### Finding the biaxial strain in the (010) plane at which ZrHfSi4 (Pmma) reaches a set mean nearest-neighbour distance

The aim is to find the biaxial strain in the (010) plane at which ZrHfSi4 (Pmma) has a mean nearest-neighbour distance of 2.558 Å, to within 0.001 Å. The runs use PET-OMAD-S in UPET. Only the settings -0.5, 0, +0.5 and +1 % are available, so the search is limited to these values.

At 0 %, the first result is 2.561 Å. So far the result is too high. We know that stretching a crystal usually moves its atoms apart, so the next run uses −0.5 %. It gives 2.558 Å. The result matches the target within the tolerance, so we stop here.